## Finding the share of Al replaced by Ga at which Al2O3 (R-3c) has a desired band gap

This study addressed the share of Al replaced by Ga required for a band gap of 3.14 eV in Al2O3 (R-3c), within 0.20 eV. The band gap was calculated with LDA using ABINIT. Only the settings 0, 25, 50, 75 and 100 % were available for the calculations.

The search began at 50 %, which gave 4.31 eV.

The first value was too high. To find the direction of change, a run at 75 % was added, yielding 3.74 eV.

Since the last change was in the correct direction but too small, we continued to 100 % and obtained 3.11 eV.

With this value within the tolerance, the search ended.

Interpolating between the runs gave about 98.8 % as the setting for exactly 3.14 eV.